Using PBE in VASP, runs at several settings of biaxial strain in the (0001) plane are made until the band gap of Ba3Ta2CdO9 (P-3m1) lies within 0.01 eV of 3.38 eV. The setting must be one of -0.75, 0, +0.75 and +1.5 %, as no other runs are possible.

To begin, 0 % is tried, giving 3.50 eV.
That is too high, and one run alone does not show which way to go, so a second run is made at +0.75 %. It gives 3.44 eV.
Drawing a straight line through the last two results puts the target at about +1.50 %, so +1.5 % is run next and gives 3.38 eV.
This is within the tolerance, so the search ends here.

All runs described above are listed below in the order in which they were made.

| strain (%) | band gap (eV) |
|---|---|
| 0 | 3.50 |
| 0.75 | 3.44 |
| 1.5 | 3.38 |